Which strain along [010] under uniaxial stress yields a maximum zone-centre phonon frequency without LO shift of 709 cm⁻¹ (within 1 cm⁻¹) for Al2GaInN4 (Cm)? We answer with PBEsol calculations in VASP 6.6.1. Runs are possible at -2.4, -1.2, 0, +1.2 and +2.4 %, and at no other setting.

We begin with 0 %. The result is 718 cm⁻¹. That is too high, and one run does not show which way to go, so we try +1.2 %. It gives 713 cm⁻¹. A straight line through the last two runs reaches the target at about +2.2 %. The nearest available setting, +2.4 %, gives 709 cm⁻¹. That is close enough to the target 709 cm⁻¹, and the search ends. It takes three runs in total.

The following table collects the runs in the sequence in which they are carried out.

<table>
<tr><th>strain (%)</th><th>max. phonon at Γ, no LO shift (cm⁻¹)</th></tr>
<tr><td>0</td><td>718</td></tr>
<tr><td>1.2</td><td>713</td></tr>
<tr><td>2.4</td><td>709</td></tr>
</table>